# Screening of crystals that contain platinum for a target formation energy

Which of 12 crystals that contain platinum has a formation energy of −0.445 eV/atom within 0.020 eV/atom? To answer this, the formation energy was calculated candidate by candidate using rev-vdW-DF2 in VASP. Each candidate is listed below with its mean atomic mass, which was available before the search.

| candidate | mean atomic mass (u) |
|---|---|
| Pt2SnS6 (C2/m) | 77.91 |
| PtSnTe4 (P2/m) | 137.36 |
| PtWS4 (P2/m) | 84.53 |
| Pt4TeSe4S3 (Pm) | 110.00 |
| PtSnS4 (P2/m) | 73.67 |
| Pt4Te3Se5 (P3m1) | 129.83 |
| PtMoSe4 (P2/m) | 101.15 |
| TiPt3Se8 (C2/m) | 105.41 |
| PtWSnTe6 (P3m1) | 140.36 |
| PtSnSe4 (P2/m) | 104.95 |
| VPtSe2S2 (P3m1) | 78.01 |
| TiVPtSe6 (P3m1) | 85.30 |

Earlier results for crystals that contain platinum show that those with a higher mean atomic mass mostly have a higher formation energy. This trend guided the choice of candidates.

The calculation for Pt2SnS6, taken first, yields −0.499 eV/atom.

The value lies below the target. PtWS4, whose mean atomic mass is higher at 84.53 u, was calculated next and gives −0.432 eV/atom.

This crystal is the one sought, and the search ends after two runs.